The question for SnSe2 (CdI2 type) is which biaxial strain in the (0001) plane gives a density of 5.943 g/cm³ within 0.020 g/cm³. Runs with PBE+D3(BJ) in GPAW settle it. Calculations can be done at -3, -1.5, 0, +1.5 and +3 % only, which sets the resolution of the answer.

The first run, at -3 %, gives 6.206 g/cm³. So far the result is too high. It is known that stretching a crystal usually lowers its density. This points to -1.5 % as the next setting, which yields 6.100 g/cm³. The change was in the right direction but too small. The next run, at +1.5 %, yields 5.944 g/cm³. With this, the target is met and the search is complete.